## Target volume per atom for ReMoS4 (R3m): search over the pressure

The aim is to find the pressure at which ReMoS4 (R3m) has a volume per atom of 16.757 Å³, to within 0.080 Å³. Calculations use rev-vdW-DF2 in VASP 6.6.1. Runs are possible only at 0, 1.5, 3 and 6 GPa.

The search begins at 0 GPa, which gives 17.664 Å³. So far the value is too high. We know that pressure lowers the volume per atom. The search therefore moves to 1.5 GPa and obtains 17.124 Å³. A linear estimate from the last two runs puts the target near 2.5 GPa. We run at 3 GPa, the closest setting, and get 16.727 Å³. This lies within the tolerance. The search stops here, after three runs.

Table of all runs, in the order carried out:

```
pressure (GPa)  volume per atom (Å³)
0                             17.664
1.5                           17.124
3                             16.727
```